### Crystals of space group P-3m1 that contain arsenic selected by their density

Using PBEsol in VASP 6.6.1, we calculate the density of 11 crystals of space group P-3m1 that contain arsenic one at a time until one reaches 8.70 g/cm³, within 0.20 g/cm³.

Each candidate's mean atomic mass, known beforehand, appears in the table below.

| candidate | mean atomic mass (u) |
|---|---|
| BaCa2As2 | 73.47 |
| Ga3AsP2 | 57.67 |
| Al3AsP2 | 36.30 |
| KEuPt2As2 | 121.84 |
| BaSrPt2As2 | 127.49 |
| CaMg2SbAs | 57.07 |
| SrZn2As2 | 73.64 |
| Bi2AsTe3 | 145.95 |
| In3AsP2 | 80.22 |
| CaCd2As2 | 82.95 |
| SrEuAg2As2 | 100.86 |

Within crystals of space group P-3m1 that contain arsenic, earlier results link a higher mean atomic mass to a higher density in most cases, which offers a guide for the search. The search starts with In3AsP2, whose density is found to be 6.31 g/cm³. Since the value is too low, we move to a crystal with a higher mean atomic mass, namely KEuPt2As2 at 121.84 u. Its result is 8.57 g/cm³. This crystal is therefore the one being looked for, and the search stops.